To find which of 11 crystals of space group C2/m has a minimum direct gap of 0.876 eV within 0.030 eV, I calculated the minimum direct gap for one candidate at a time with rVV10 in the unnamed code.

From earlier calculations we already know the volume per atom of each candidate:

| candidate | volume per atom (Å³) |
|---|---|
| BiS2 | 25.00 |
| WMoTe3S | 24.52 |
| SbSe2 | 28.46 |
| SiP | 20.94 |
| WMoTe4 | 26.61 |
| PtSnSe2S2 | 23.80 |
| GeSnBi4Se8 | 28.91 |
| BiI | 41.23 |
| TiGeTe6 | 30.83 |
| InSbS | 30.24 |
| AsS2 | 22.28 |

Among crystals of space group C2/m, a larger volume per atom has mostly gone together with a smaller minimum direct gap in earlier results, and we can use that to pick candidates. For SbSe2, the first one tried, the minimum direct gap is 0.576 eV. That is too low, so the next candidate should have a smaller volume per atom: PtSnSe2S2, with 23.80 Å³. It gives 0.878 eV. So this crystal is the one, found after two runs.